The question is which of 8 crystals of space group P-4m2 reaches a minimum direct gap of 0.844 eV, to within 0.040 eV. Each candidate is calculated in turn using r2SCAN+rVV10 in VASP. All structures used here had first been relaxed with r2SCAN. Below, the table lists the mean atomic mass of each candidate, which is already known.

| candidate | mean atomic mass (u) |
|---|---|
| Ga3InP4 | 56.0 |
| Ti2NiPtGe2 | 82.5 |
| Cd2TeSe | 107.8 |
| Zr2NiPtGe2 | 96.9 |
| ZnCdSe2 | 83.9 |
| Al2CO | 20.5 |
| Hf2NiPtGe2 | 126.0 |
| Al3InP4 | 40.0 |

The choice was guided by earlier results for crystals of space group P-4m2, among which those with a higher mean atomic mass mostly have a smaller minimum direct gap. Starting with ZnCdSe2, the calculated minimum direct gap is 1.245 eV. The result is above the target, so we choose a crystal with a higher mean atomic mass, namely Hf2NiPtGe2 (126.0 u). It gives 0.741 eV. The last two results give a linear estimate of about 117.4 u for the mean atomic mass. Among the candidates left, Cd2TeSe is closest with 107.8 u, and its result is 0.867 eV. The result matches the target of 0.844 eV within the tolerance, so this crystal is the one sought.